The aim is to find which of 12 crystals that contain tantalum has a formation energy of -0.8011 eV/atom, within 0.1000 eV/atom. The formation energy is calculated with PBE in SIESTA 5.4.2, one candidate at a time. Earlier calculations provide the mean nearest-neighbour distance for every candidate. These values are collected in the following table.

| candidate | mean nearest-neighbour distance (Å) |
|---|---|
| YTaO4 (I-4m2) | 2.03 |
| SrLi2TaNbO7 (Cmmm) | 2.05 |
| TiTaC (R3m) | 2.14 |
| TaAlPb2O6 (Amm2) | 2.11 |
| TaNb3W4 (Cmmm) | 2.77 |
| Ta2Nb2WMoP6 (Amm2) | 2.50 |
| TiTaAlC (R3m) | 2.33 |
| TaNb3N4 (Cmmm) | 2.20 |
| TaNbW2 (C2/m) | 2.78 |
| TaNbN2 (Pmm2) | 2.23 |
| Ta2NbCrP4 (Pmn2_1) | 2.46 |
| Na4TaO4 (I4/m) | 2.11 |

Among crystals that contain tantalum, a larger mean nearest-neighbour distance has mostly gone together with a higher formation energy in earlier results, and the search uses this as a guide. Starting with TaNbW2, we obtain -0.0581 eV/atom. The value is above the target. The next candidate therefore has a smaller mean nearest-neighbour distance: Ta2Nb2WMoP6, at 2.50 Å, gives -0.8436 eV/atom. This is the crystal the search was looking for, so no further candidates need to be checked.